### Screening elemental crystals for a given longitudinal speed of sound

Among 13 elemental crystals, which has a longitudinal speed of sound of 4.731 km/s, within 0.100 km/s? To find out, we calculated the longitudinal speed of sound of one candidate at a time with PET-OMAD-S in UPET.

Earlier calculations give the mean nearest-neighbour distance of every candidate. These values are collected in the table below.

\begin{tabular}{lr}
\hline
candidate & mean nearest-neighbour distance (Å) \\
\hline
Ca (fcc) & 3.85 \\
Rh (fcc) & 2.67 \\
Na (hcp) & 3.72 \\
Te (P4/mmm) & 3.14 \\
Hf (fcc) & 3.13 \\
Si (C2/m) & 2.34 \\
Sn (P6\_3/mmc) & 2.82 \\
W (bcc) & 2.73 \\
La (fcc) & 3.63 \\
Ge (diamond) & 2.46 \\
Pd (R-3m) & 2.73 \\
Sn (diamond) & 2.83 \\
Sr (fcc) & 4.19 \\
\hline
\end{tabular}

Among elemental crystals, a larger mean nearest-neighbour distance mostly goes with a lower longitudinal speed of sound, according to earlier results. This guides which candidate to try next. The search begins with Si. Its longitudinal speed of sound is 8.032 km/s. Since the result is too high, we moved to a larger mean nearest-neighbour distance and calculated La (3.63 Å), obtaining 2.094 km/s. A linear estimate from the last two results places the target near a mean nearest-neighbour distance of 3.06 Å. The closest remaining candidate is Hf, at 3.13 Å, which gives 3.308 km/s. Fitting a straight line to the last two results gives a mean nearest-neighbour distance of about 2.54 Å for the target. The next candidate is Ge (2.46 Å), the nearest one remaining, which gives 4.698 km/s. The value for Ge, 4.698 km/s, lies within the tolerance of the target, so the search stops here after four runs.